Which of these 11 scandium vacancies reaches a defect formation energy of 6.813 eV (within 0.400 eV)? We check one candidate after another with MACE-MPA-0 calculations in MACE.

From previous calculations, we already know the outward shift of the neighbours of every candidate. They are listed below.

| candidate | crystal structure | defect | mean outward shift of neighbours (Å) |
|---|---|---|---|
| Sc4InN5 | C2/m | Sc vacancy (site 2 of 2), cell of 29 atoms | 0.155 |
| ScAlCu2O4 | P-3m1 | Sc vacancy, cell of 31 atoms | 0.126 |
| Sc2Si2O7 | C2/m | Sc vacancy, cell of 32 atoms | 0.380 |
| ScInN2 | Pmm2 | Sc vacancy (site 1 of 3), cell of 23 atoms | 0.173 |
| ScSb | rock salt | Sc vacancy, cell of 31 atoms | −0.049 |
| LiScO2 | I4_1/amd | Sc vacancy, cell of 31 atoms | 0.178 |
| MgSc2O4 | spinel | Sc vacancy, cell of 27 atoms | 0.271 |
| Sc3Ga8Au3 | Immm | Sc vacancy (18-fold site), cell of 27 atoms | −0.017 |
| ScGaIn2O6 | R3 | Sc vacancy, cell of 39 atoms | 0.152 |
| ScAlInN3 | P3m1 | Sc vacancy, cell of 23 atoms | 0.098 |
| Sc2MnSe4 | spinel | Sc vacancy, cell of 27 atoms | 0.012 |

To choose among the candidates, we lean on earlier results for scandium vacancies. In those, a larger outward shift of the neighbours mostly came with a higher defect formation energy.

The first candidate is the Sc vacancy in ScGaIn2O6, and its defect formation energy comes out as 11.783 eV. Too high, so the next candidate should have a smaller outward shift of the neighbours. We take the Sc vacancy in Sc2MnSe4 (0.012 Å) and get 5.653 eV. To bring the value up, we choose a crystal with a larger outward shift of the neighbours, namely the Sc vacancy in ScAlInN3 (0.098 Å). The result is 7.211 eV. This is close enough to the target of 6.813 eV, so the search ends with this crystal after three runs.